The number of layers at which MoS2 (P6_3/mmc) attains a prescribed ionisation energy

The target is an ionisation energy of 5.242 eV for MoS2 (P6_3/mmc), with a tolerance of 0.020 eV. The number of layers is varied between runs, each calculated with PBE+D3(BJ) in VASP. At settings other than 1, 2, 3 and 4 layers, no runs could be done.

The calculation at 2 layers serves as a starting point and gives 5.412 eV.
The value lies above the target. To establish the direction of change, a further run is made at 4 layers, which yields 5.246 eV.
Since this value satisfies the tolerance, the search terminates after two runs.